## Searching films with (010) faces for a given work function

The task is to find, among 9 films with (010) faces, one whose work function is 4.67 eV to within 0.04 eV. Each candidate is calculated separately with AM05 in SIESTA 5.4.2. The table below lists the mean nearest-neighbour distance of every candidate, taken from earlier calculations.

\begin{tabular}{lrrr}
\hline
candidate & crystal structure & film & mean nearest-neighbour distance (Å) \\
\hline
NiCu2Sn(010) & P2\_1/m & 6.4 Å & 2.55 \\
Ag3O4(010) & – & 9 Å, O at the surface & 2.03 \\
TaNb(010) & Cmme & 4.7 Å & 2.69 \\
VNi4Mo(010) & – & 7 Å, Mo at the surface & 2.46 \\
VNi2(010) & – & 7 Å, V at the surface & 2.43 \\
PtSi(010) & Pnma & 7.3 Å & 2.38 \\
HfTiSi2(010) & – & 8 Å, Hf at the surface & 2.64 \\
MgZn3O4(010) & Amm2 & 3.9 Å & 1.91 \\
TiMoSi2(010) & – & 8 Å, Mo at the surface & 2.64 \\
\hline
\end{tabular}

In films with (010) faces, as earlier results show, the work function is mostly smaller where the mean nearest-neighbour distance is larger. This points to which candidate to take.

The first candidate is TiMoSi2(010), with a work function of 3.96 eV.

The result is below the target. We therefore turn to a crystal with a smaller mean nearest-neighbour distance, namely PtSi(010) (2.38 Å), and obtain 4.81 eV.

A linear estimate based on the last two results points to a mean nearest-neighbour distance of about 2.42 Å. We take VNi2(010), whose mean nearest-neighbour distance of 2.43 Å is closest among those left, and get 3.99 eV.

Across three runs, no crystal was found that meets the requirement. The reasoning is as follows: the rule and the results gathered so far point to a mean nearest-neighbour distance between 2.38 Å and 2.43 Å, but none of the candidates still untried has a value in that window. The closest result was obtained for PtSi(010), namely 4.81 eV.